### Share of S replaced by Se required for a target lattice parameter b of Bi3SbTe3S3 (Cm)

At which share of S replaced by Se does the lattice parameter b of Bi3SbTe3S3 (Cm) reach 4.23 Å, within 0.01 Å? Calculations with PBE+D3(BJ) in VASP answer this. The accessible settings are limited to 0, 33.3, 66.7 and 100 %.

A first run at 66.7 % yields 4.21 Å.

The result falls short of the target, and one run cannot show the way, so a run at 100 % follows. It yields 4.24 Å.

This meets the target within the tolerance, and no further runs are needed.